Biaxial strain in its plane and the work function of LaTe3 (single layer)

The aim is to find the biaxial strain in its plane at which LaTe3 (single layer) has a work function of 5.219 eV within 0.009 eV, using PBE calculations in PySCF. Runs are available only at -1, -0.5, 0, +0.5 and +1 %.

Run 1 at 0 %: 5.307 eV.
The value exceeds the target. With a single point the direction is unknown, so the next run is at -1 %, giving 5.215 eV.
The value falls inside the tolerance, and the search ends here.